Among 13 crystals of space group P4mm, we search for one with a band gap of 2.7 eV, within 0.1 eV, calculating each candidate in turn with rSCAN in Quantum ESPRESSO 7.5. All calculations start from crystal structures that r2SCAN has already relaxed. We already know the mean atomic mass for all candidates. Here are the values.

| candidate | mean atomic mass (u) |
|---|---|
| KNbO3 | 36.00 |
| TiAlNiRu | 58.65 |
| TaAlNiRu | 91.92 |
| LiNbO3 | 29.57 |
| BaTiO3 | 46.64 |
| RbNbO3 | 45.27 |
| Ta2NbRu4W | 130.37 |
| Ba2HfTiO6 | 59.70 |
| NaNbO3 | 32.78 |
| CsNbO3 | 54.76 |
| CaTiO3 | 27.19 |
| MgTiO3 | 24.03 |
| NbAlNiRu | 69.91 |

Earlier data on crystals of space group P4mm suggest that the mean atomic mass and the band gap move apart: a higher mean atomic mass mostly comes with a smaller band gap. The choice of candidates follows this.

The first candidate is TaAlNiRu, and its band gap comes out at 0.0 eV. Too low. We turn to CaTiO3, whose mean atomic mass is lower at 27.19 u, and obtain 2.7 eV. This is the crystal the search is after, found after two runs.